The task here is to find the pressure at which AlCu2Au (Heusler) has a Fermi velocity of 12.454 ×10⁵ m/s, allowing 0.010 ×10⁵ m/s either way. The calculations use PBEsol in FLEUR MaX-R8.1. For this question, I am limited to 0, 2.5, 5 and 7.5 GPa.

I begin at 0 GPa, which gives 12.421 ×10⁵ m/s. My first run used a setting at the end of the range, and its value came out too low. Only settings on one side remain, so I try 2.5 GPa next, which gives 12.483 ×10⁵ m/s. No setting meets the tolerance. The target of 12.454 ×10⁵ m/s lies between the results for 0 GPa and 2.5 GPa, which are neighbours, but neither is close enough. The closest is 2.5 GPa, with 12.483 ×10⁵ m/s. A straight line between the two results reaches the target at about 1.3 GPa.